Which of 12 crystals of space group P-3m1 has a minimum optical phonon frequency of 60.69 cm⁻¹, within 6.00 cm⁻¹? The minimum optical phonon frequency is calculated for one candidate at a time. The calculations use LDA in Quantum ESPRESSO 7.5. Earlier calculations give the mean nearest-neighbour distance of each candidate. The table lists them.

```
candidate,mean nearest-neighbour distance (Å)
SiGe3,2.395
TaMoN2,2.171
CrWMo2N4,2.099
MgBe2As2,2.359
ZrHfSe4,2.650
ScGaCu2O4,1.860
MgPb2S3,2.767
MgBe2P2,2.268
Sn3TeSe2,2.978
MgBe2N2,1.832
Mg2ZnO3,2.081
Mg3SeS2,2.597
```

For crystals of space group P-3m1, earlier results link two properties. When the mean nearest-neighbour distance is larger, the minimum optical phonon frequency is mostly lower. The search follows this trend.

ZrHfSe4 is calculated first. The result is 27.06 cm⁻¹.

The value falls short. So the search moves to a smaller mean nearest-neighbour distance. Next is SiGe3, with 2.395 Å. It yields 50.59 cm⁻¹.

A linear estimate from the last two results gives a mean nearest-neighbour distance of about 2.286 Å. MgBe2P2 is nearest among those left. Its mean nearest-neighbour distance is 2.268 Å, and it gives 162.94 cm⁻¹.

A straight line through the last two results puts the target at a mean nearest-neighbour distance of about 2.384 Å. Among the crystals left, MgBe2As2 comes nearest, at 2.359 Å. It gives 98.63 cm⁻¹.

Consider where the search now stands. Judging by the results and the search rule, the wanted mean nearest-neighbour distance lies between 2.359 Å and 2.395 Å. Every candidate still untried falls outside this interval. The best result so far is that of SiGe3. It reached 50.59 cm⁻¹. The search therefore closes without a match.